Screening crystals of space group I4/mmm by maximum zone-centre phonon frequency without LO shift

The question is which of 13 crystals of space group I4/mmm reaches a maximum zone-centre phonon frequency without LO shift of 444 cm⁻¹, to within 20 cm⁻¹. Each candidate is calculated separately with SevenNet-l3i5, using SevenNet. The mean atomic mass is known for all candidates and is given below.

<table>
<tr><th>candidate</th><th>mean atomic mass (u)</th></tr>
<tr><td>Cr2Al</td><td>43.7</td></tr>
<tr><td>Sr2Ti2P2OF2</td><td>43.0</td></tr>
<tr><td>Sc4GaN5</td><td>32.0</td></tr>
<tr><td>Sc3In2N5</td><td>43.5</td></tr>
<tr><td>YScIn2N4</td><td>52.4</td></tr>
<tr><td>BaAl4</td><td>49.1</td></tr>
<tr><td>Sr4Sb2O</td><td>87.1</td></tr>
<tr><td>Ni2Pt</td><td>104.2</td></tr>
<tr><td>Hf2Ag</td><td>155.0</td></tr>
<tr><td>K2MgF4</td><td>25.5</td></tr>
<tr><td>CaPd2As2</td><td>80.6</td></tr>
<tr><td>Ca5Se4O</td><td>53.2</td></tr>
<tr><td>Cs2RbBr3</td><td>98.5</td></tr>
</table>

For crystals of space group I4/mmm, earlier results give a useful rule: when the mean atomic mass is higher, the maximum zone-centre phonon frequency without LO shift is mostly lower. The choice below follows this rule.

Candidate 1 is Sr4Sb2O, with a calculated maximum zone-centre phonon frequency without LO shift of 288 cm⁻¹. Too low. Following the rule of thumb, we pick Ca5Se4O, with a lower mean atomic mass of 53.2 u. The result is 383 cm⁻¹. From the last two results, a straight line points to a mean atomic mass near 31.4 u. Sc4GaN5 is nearest among those left, with 32.0 u, and gives 643 cm⁻¹. Linear estimate: a mean atomic mass of about 48.2 u. Nearest candidate left: BaAl4, with 49.1 u. Result: 299 cm⁻¹. Linear estimate from the last two results: mean atomic mass about 41.9 u. The nearest remaining candidate, Sr2Ti2P2OF2 at 43.0 u, gives 432 cm⁻¹. This result is within the tolerance, so this is the crystal being sought.